**Matching a wanted effective hole mass within crystals that contain germanium**

Target: an effective hole mass of 1.61 mₑ, with a tolerance of 0.09 mₑ, from a pool of 10 crystals that contain germanium. We calculate candidates one by one with r2SCAN in VASP 6.6.1.

For each candidate, the band gap is already known from earlier calculations, as listed here.

```
candidate           band gap (eV)
Sr2SiGeO6 (P4/mmm)          1.877
Ge2SnO6 (C2/c)              3.044
Si2GeCO8 (C2)               5.448
GeSnTeS3 (P1)               1.886
ZnBeGeSnP4 (Aem2)           0.735
Cd4Si3GeAs4P4 (P1)          1.325
Si3Ge5SnPb (P1)             0.464
Mg2SiGeAs4 (I-4)            1.450
HfGeSn2O8 (I-4m2)           1.174
HfSiGeSnO8 (Cmm2)           2.877
```

For crystals that contain germanium, earlier results point to a pattern: when the band gap is larger, the effective hole mass is mostly larger as well. We choose candidates with that in mind.

For ZnBeGeSnP4, the first candidate, the effective hole mass is 0.24 mₑ.

Since that is too low, we choose HfSiGeSnO8, with a larger band gap of 2.877 eV, and obtain 1.55 mₑ.

This is the crystal we were after, found after two runs.